Among 10 films that contain hafnium, a crystal with a density of states near the Fermi level of 0.968 states/eV per atom within 0.030 states/eV per atom is sought. The density of states near the Fermi level is obtained for one candidate after another from PBE calculations in GPAW. For each candidate, the mean nearest-neighbour distance is already known from previous calculations and is listed below.

| candidate | crystal structure | film | mean nearest-neighbour distance (Å) |
|---|---|---|---|
| Hf2Ga(101) | I4/mcm | 8.3 Å | 2.7782 |
| Hf2TaNbC4(010) | C2/m | 6.4 Å | 2.1223 |
| HfSi(010) | NiAs type | 9.7 Å | 2.6784 |
| HfC(001) | rock salt | 11.6 Å | 2.2859 |
| ZrHf3(10-10) | – | 11 Å, Zr at the surface | 3.1142 |
| HfWTe8(110) | P422 | 9.3 Å | 2.8168 |
| HfTaC2(001) | – | 9 Å, Ta at the surface | 2.1913 |
| HfNbC2(001) | – | 9 Å, Nb at the surface | 2.1874 |
| ZrHfC2(001) | – | 9 Å, Hf at the surface | 2.2910 |
| ZrHf2TiSi4(100) | – | 11 Å, Ti at the surface | 2.6021 |

Previous results for films that contain hafnium suggest that a larger mean nearest-neighbour distance is mostly accompanied by a higher density of states near the Fermi level. The next candidate is chosen on this basis.

Starting with HfSi(010), the calculation yields a density of states near the Fermi level of 0.321 states/eV per atom.

With the result too low, a candidate with a larger mean nearest-neighbour distance is selected, namely ZrHf3(10-10) at 3.1142 Å. It yields 1.349 states/eV per atom.

The result lies above the target, so Hf2Ga(101) is taken next because of its smaller mean nearest-neighbour distance of 2.7782 Å. It gives 0.976 states/eV per atom.

The crystal sought has thus been found after three runs.